At which biaxial strain in the (001) plane does the density of KF (rock salt) come to 2.538 g/cm³, within 0.005 g/cm³? We answer this with r2SCAN calculations in VASP 6.6.1. The settings we can compute are limited to 0, +0.8, +1.6 and +2.4 %.

The first run, at 0 %, gives 2.568 g/cm³. With the value too high at this point, the physics helps: stretching a crystal usually lowers its density. Following that, the next setting is +0.8 %, which gave 2.535 g/cm³. That falls within the tolerance, which finishes the search after two runs. If we interpolate between the runs, the value of exactly 2.538 g/cm³ lies at about +0.727 %.